Among 9 crystals of space group C2/m, I looked for one with a formation energy of −1.856 eV/atom, within 0.060 eV/atom, calculating the formation energy with r2SCAN in GPAW for one candidate at a time.

Each candidate's mean atomic mass, known in advance, is given below:

```
candidate,mean atomic mass (u)
Mg3Zn2Cd3S8,49.84
Zr3HfO8,48.35
Li2YScS4,34.50
Zr3HfC4,62.53
Ta4WMo3N8,81.72
TiSn3Te2Se2S4,78.78
Y3In4N7,58.86
W6Mo,171.28
ZrHf3Ti2N6,67.21
```

To choose the next candidate, I relied on earlier results for crystals of space group C2/m: those with a higher mean atomic mass mostly show a higher formation energy. The search began with Zr3HfO8, which gave −3.720 eV/atom. This value is too low. A higher mean atomic mass was called for, so I chose Ta4WMo3N8, at 81.72 u, which gave −0.772 eV/atom. On a straight line through the two latest results, the target corresponds to a mean atomic mass of about 69.45 u. Among the remaining crystals, ZrHf3Ti2N6 is closest at 67.21 u. It gave −1.886 eV/atom. This crystal is therefore the one sought, found after three runs.